The question here concerns Ba2TiSnO6 (P4/mmm): what biaxial strain in the (110) plane brings its mean nearest-neighbour distance to 2.157 Å, give or take 0.002 Å? Calculations with PET-MAD-S 1.6, carried out in UPET, provide the answer. For this question we are restricted to runs at -3, -2, -1 and 0 %.

We begin at 0 %, where the calculation yields 2.169 Å. The result up to this point is too high. It is known that stretching a crystal usually moves its atoms apart, so the setting has to be shifted accordingly, and with −2 % the calculation gives 2.148 Å. From the last two points, a straight line hits the target at about −1.1 %. Running at −1 %, as close as the settings allow, yields 2.158 Å. This meets the target: at −1 % the result is 2.158 Å, reached after three runs in all.